Selecting among crystals that contain gallium by band gap

Calculations with r2SCAN in the unnamed code are used to search 12 crystals that contain gallium for one with a band gap of 1.7 eV, within 0.1 eV. Only one candidate is calculated at a time. Prior to these calculations, each crystal structure was relaxed with PBEsol.

For all candidates, the mean atomic mass is known in advance. The values are as follows.

| candidate | structure | mean atomic mass (u) |
|---|---|---|
| Al2Ga4SbP2N3 | Pm | 46.5 |
| ScAlGaN3 | P3m1 | 30.6 |
| Gd2GaAu2Sb | P-6m2 | 150.0 |
| InGaZnO4 | R3m | 44.8 |
| GaCuC2O6 | R-3 | 25.3 |
| ScGaN2 | P3m1 | 35.7 |
| GdMgGa | P-62m | 83.8 |
| K2Ga3Cd3 | R3m | 78.1 |
| AlGaIn2O6 | Cm | 42.2 |
| Ga2C3N6 | R-3c | 23.6 |
| YAl4Ga4InN10 | Pm | 36.5 |
| Ga3InAs4 | Cm | 78.0 |

Among crystals that contain gallium, a higher mean atomic mass has mostly been found to go with a smaller band gap. The choice of candidates is guided accordingly.

For Gd2GaAu2Sb, taken first, the band gap comes out as 0.0 eV.

Since the result falls short of the target, the next candidate should have a lower mean atomic mass. GdMgGa is chosen (83.8 u), and 0.0 eV is obtained.

A value below the target calls for a crystal with a lower mean atomic mass. The choice falls on ScAlGaN3 (30.6 u), which yields 3.0 eV.

If the last two results are joined by a straight line, the target corresponds to a mean atomic mass of roughly 53.7 u. Among those not yet calculated, Al2Ga4SbP2N3 (46.5 u) is nearest, and the result is 0.0 eV.

From a linear estimate based on the last two results, the target should be met at a mean atomic mass near 37.5 u. The closest candidate left is YAl4Ga4InN10, with 36.5 u, for which 1.7 eV is obtained.

The search is concluded here, as this crystal gives the required value.